## Searching crystals that contain aluminium for a given minimum direct gap

The search covers 13 crystals that contain aluminium. Target: a minimum direct gap of 5.734 eV, within 0.200 eV. Each candidate is calculated in turn, with HSE06 in the unnamed plane-wave code. Before these calculations, each structure was relaxed with LDA. For every candidate, the mean atomic mass is already known:

```json
[
  {"candidate": "Al2InBP4 (R3m)", "mean atomic mass (u)": 37.94},
  {"candidate": "GaAlAs2 (P-4m2)", "mean atomic mass (u)": 61.64},
  {"candidate": "GaAlSb2 (Cm)", "mean atomic mass (u)": 85.06},
  {"candidate": "LaLuAl2O6 (P4/mmm)", "mean atomic mass (u)": 46.38},
  {"candidate": "AlGa4In3Sb8 (R3m)", "mean atomic mass (u)": 101.53},
  {"candidate": "Al2GaP3 (P3m1)", "mean atomic mass (u)": 36.10},
  {"candidate": "LaAl2BiO6 (P4/mmm)", "mean atomic mass (u)": 49.78},
  {"candidate": "Al2InBAs4 (R3m)", "mean atomic mass (u)": 59.91},
  {"candidate": "AlGa4In3P8 (R3m)", "mean atomic mass (u)": 56.13},
  {"candidate": "ScAlO3 (R-3)", "mean atomic mass (u)": 23.99},
  {"candidate": "YAl3N4 (Pm-3m)", "mean atomic mass (u)": 28.23},
  {"candidate": "LiAlO2 (P6_3/mmc)", "mean atomic mass (u)": 16.48},
  {"candidate": "Al4C3 (R-3m)", "mean atomic mass (u)": 20.57}
]
```

Among crystals that contain aluminium, a higher mean atomic mass mostly goes with a smaller minimum direct gap. Earlier results show this. The choice of candidate follows it.

The first candidate is Al2GaP3. Its minimum direct gap comes out at 3.157 eV. The result is too low. Next is Al4C3, with a lower mean atomic mass (20.57 u). It gives 2.907 eV. The rule of thumb fails for Al4C3. The result moved away from the target. The mean atomic mass is only a partial guide. Since the value lies below the target, we move to a lower mean atomic mass and take LiAlO2, at 16.48 u. It yields 5.726 eV. This is the crystal that was looked for. The search took three runs.